# Determination of the share of Zn replaced by Mg at which Zn3SiO5 (P4/nmm) attains a specified formation energy

Calculations with PBE in GPAW are used to establish the share of Zn replaced by Mg that gives Zn3SiO5 (P4/nmm) a formation energy of -2.55 eV/atom, to within 0.05 eV/atom. Runs are limited to the following settings: 0, 33.3, 66.7, 83.3 and 100 %.

At 66.7 %, a value of -2.38 eV/atom is obtained. This is too high. Since one run does not show which direction to take, a second run is made at 100 %, giving -2.70 eV/atom. On a straight line through the last two results the target lies near 84 %. This is approximated by 83.3 %, which gives -2.54 eV/atom. Accordingly, 83.3 % is the setting sought, with a value of -2.54 eV/atom.

In the table below, each run is given in the order in which it was performed.

```json
[
  {"share replaced (%)": 66.7, "formation energy (eV/atom)": -2.38},
  {"share replaced (%)": 100, "formation energy (eV/atom)": -2.70},
  {"share replaced (%)": 83.3, "formation energy (eV/atom)": -2.54}
]
```